**Dependence of the density of Zr4Al3C6 (P6_3/mmc) on the strain along [0001] under uniaxial stress**

For Zr4Al3C6 (P6_3/mmc), the strain along [0001] under uniaxial stress is varied until the calculated density equals 5.355 g/cm³ within 0.010 g/cm³. All runs use PBEsol in Quantum ESPRESSO 7.5. Calculations are available only at the settings -3, -1.5, 0, +1.5 and +3 %.

The initial run is made at 0 % and gives 5.459 g/cm³.

At this stage the value was too high. It is known that stretching a crystal usually lowers its density. The search therefore turned to +3 %, and the result was 5.353 g/cm³. Since this value is within the tolerance of the target value, no further runs are needed.